### Determination of the biaxial strain in the (001) plane at which WMo3Si8 (C2/m) attains a prescribed volume per atom

It is asked at which biaxial strain in the (001) plane the volume per atom of WMo3Si8 (C2/m) reaches 13.549 Å³, within 0.030 Å³. The question is answered by calculations with r2SCAN in VASP 6.6.1. The settings open to calculation are restricted to -1.6, -0.8, 0, +0.8 and +1.6 %.

The search is begun at 0 %, where 13.393 Å³ is obtained. Because the current result is too low and stretching a crystal usually gives it more volume, the search proceeds to +1.6 %. The value found there is 13.734 Å³. A straight line drawn through the last two points meets the target at about +0.73 %. The next run is carried out at the nearest available setting, +0.8 %, with the result 13.562 Å³. Since this falls within the tolerance, the search is complete, three runs having been made.